### How the pressure sets the elastic constant C12 of AlRu (CsCl type)

Here we want to know what pressure brings the elastic constant C12 of AlRu (CsCl type) to 190.3 GPa, within a tolerance of 5.0 GPa. Each step is a calculation with PET-OMAD-S using UPET. You cannot pick any value you like here. Runs are possible at 0, 3, 6 and 12 GPa, and at no other settings.

At 0 GPa, the first run comes out at 157.2 GPa. With the first run at the end of the range and its value too low, the settings on one side are all that is left. The run with 6 GPa gives 179.5 GPa. That moved toward the target but fell short. The next run is at 12 GPa, further along, and gives 202.2 GPa. Neighbouring settings 6 GPa and 12 GPa bracket the target of 190.3 GPa, yet neither comes within the tolerance, so no setting works here. Of the two, 6 GPa comes closest, giving 179.5 GPa. Drawing a straight line between the two results, we would reach the target at about 8.9 GPa.

All of the runs discussed so far are collected in the following table, from first to last.

```json
[
  {"pressure (GPa)": 0, "C12 (GPa)": 157.2},
  {"pressure (GPa)": 6, "C12 (GPa)": 179.5},
  {"pressure (GPa)": 12, "C12 (GPa)": 202.2}
]
```